# Finding the shear strain between [001] and [110] that gives NiSi2 (fluorite) a target product of resistivity and mean free path

This search looks for the shear strain between [001] and [110] that brings the product of resistivity and mean free path of NiSi2 (fluorite) to 12.922 ×10⁻¹⁶ Ω m², to within 0.010 ×10⁻¹⁶ Ω m², using PBEsol calculations in Quantum ESPRESSO. Only the settings 0, +1.5, +3 and +4.5 % are supported for runs.

Starting at 0 %, the run returns 12.963 ×10⁻¹⁶ Ω m².

With the first run at an end of the range and its value too high, only one direction is left to explore. The workflow continues with +1.5 %: 12.927 ×10⁻¹⁶ Ω m².

At +1.5 % the value is 12.927 ×10⁻¹⁶ Ω m², which meets the target. The search ends after two runs.